To find the shear strain between [1-100] and [11-20] that gives Al5InN6 (P3m1) a band gap of 1.48 eV (within 0.01 eV), we ran a series of PBEsol calculations in SIESTA 5.4.2. For this question, the choice is limited to 0, +1.8, +3.6 and +5.4 %, since those are the only settings at which runs are possible.

We start at 0 %. This gives 1.59 eV.

Starting from an extreme setting, the first result was too high. Settings on that side are exhausted by definition, so we move inward to +1.8 %. The result there is 1.54 eV.

Fitting a straight line to the last two runs gives about +4.0 %. The nearest available setting, +3.6 %, yields 1.48 eV.

That meets the target within the tolerance, which ends the search after three runs.